# Finding the biaxial strain in the (0001) plane that gives TiFe2PbO6 (R3) a chosen density

This search uses PBEsol in GPAW to find the biaxial strain in the (0001) plane at which TiFe2PbO6 (R3) reaches a density of 6.779 g/cm³ within 0.007 g/cm³. Only a fixed set of settings is available for the runs, namely -0.5, 0, +0.5 and +1 %.

The first run, at -0.5 %, gives 6.860 g/cm³. The result so far is too high. Since stretching a crystal usually lowers its density, the next setting should lie on the side that corrects this, so we ran 0 %, which gave 6.826 g/cm³.

Drawing a straight line through the last two results, we expect the target near +0.69 %. We take the closest setting we can, +0.5 %, and get 6.792 g/cm³. The last step went the right way, but not far enough, so we go further, to +1 %. This gives 6.758 g/cm³. We were not able to reach the target within the tolerance. It lies between the results for +0.5 % and +1 %, two neighbouring settings, and no setting exists between them. The best we can report is +0.5 %, with 6.792 g/cm³. A linear estimate places the target of 6.779 g/cm³ at about +0.69 %.

Here are the same runs again as a table, in the order in which they were made.

```
strain (%)  density (g/cm³)
-0.5                  6.860
0                     6.826
0.5                   6.792
1                     6.758
```